For AlInP2 (P3m1), we search for the share of In replaced by Ga that gives a lattice parameter a of 3.96 Å, with a tolerance of 0.01 Å. The calculations use PET-MAD-S 1.6 in UPET. Calculations are limited to this set: 0, 33.3, 66.7 and 100 %.

Starting at 0 %, we obtain 4.01 Å.

The first run used the setting at one end of the range, and its result was already too high. That leaves only the settings on one side, so the next run uses 66.7 %, which gives 3.91 Å.

A straight line through the last two runs reaches the target at about 33 %. The nearest setting available is 33.3 %, which gives 3.96 Å.

That is close enough to 3.96 Å, and the search ends after three runs.